**The pressure at which Y2CdS4 (spinel) reaches a target volume per atom**

This section records a search for the pressure that brings the volume per atom of Y2CdS4 (spinel) to 23.845 Å³, with a tolerance of 0.020 Å³. All runs use LDA in CP2K 2026.2. Calculations are available only at the following settings: 0, 0.5, 1 and 1.5 GPa.

The search begins at 0 GPa, which gives 23.992 Å³.

Because pressure lowers the volume per atom, a value that is too high points the search towards 0.5 GPa, where the result is 23.834 Å³. This is within the tolerance, and the search ends after two runs.